Which of the mercury-doped crystals meets the substitution energy requirement

We calculate the substitution energy of 10 mercury-doped crystals one by one with PBE in Quantum ESPRESSO until one lands within 0.200 eV of 4.991 eV. The table below lists the distance to the site's neighbours of each candidate from earlier calculations.

| candidate | crystal structure | defect | mean distance to neighbours (Å) |
|---|---|---|---|
| MgCd2S3 | P6_3mc | Hg-doped, cell of 36 atoms | 2.581 |
| GaN | zinc blende | Hg-doped, cell of 32 atoms | 2.235 |
| TiGaCu6 | P4/mmm | Hg-doped, cell of 32 atoms | 2.702 |
| Al2PN | P3m1 | Hg-doped, cell of 36 atoms | 2.479 |
| AlCuTe2 | I-42d | Hg-doped, cell of 32 atoms | 2.833 |
| Cd2SeS | P3m1 | Hg-doped, −2.4% biaxial strain in the (0001) plane, cell of 36 atoms | 2.638 |
| ScInO3 | R32 | Hg-doped, cell of 40 atoms | 2.354 |
| Ti3Ir | Pm-3n | Hg-doped, cell of 32 atoms | 2.893 |
| ZnCd2S3 | P3m1 | Hg-doped, cell of 24 atoms | 2.567 |
| Al2GaN3 | Cmc2_1 | Hg-doped, cell of 24 atoms | 2.213 |

Among mercury-doped crystals, those with a larger distance to the site's neighbours mostly have a lower substitution energy, according to earlier results. We use this to choose the next candidate.

We start with Hg-doped Al2PN, which gives 2.028 eV. Too low. The next choice is Hg-doped Al2GaN3, with a smaller distance to the site's neighbours of 2.213 Å, and it returns 5.231 eV. The straight line through the two latest results hits the target near a distance to the site's neighbours of 2.233 Å. Hg-doped GaN, at 2.235 Å, is the nearest remaining choice and returns 4.909 eV. That value meets the target, which identifies this crystal and ends the search.